We want to find the biaxial strain in the (0001) plane at which La2PN (R-3m) has a volume per atom of 22.15 Å³, give or take 0.02 Å³. To get there, we run PET-OMAD-S in UPET 0.3.1. Keep in mind that the choices are -1, -0.5, 0, +0.5 and +1 %. We can't do a run at any other setting.

At +1 %, the result is 22.43 Å³.

The value so far is too high, and we know that stretching a crystal usually gives it more volume. That points us to 0 %, which gives 22.24 Å³.

If you draw a straight line through the last two points, it reaches the target near -0.47 %. So we go to -0.5 %, the closest available, and get 22.16 Å³.

-0.5 % works, giving 22.16 Å³. We needed three runs to get there.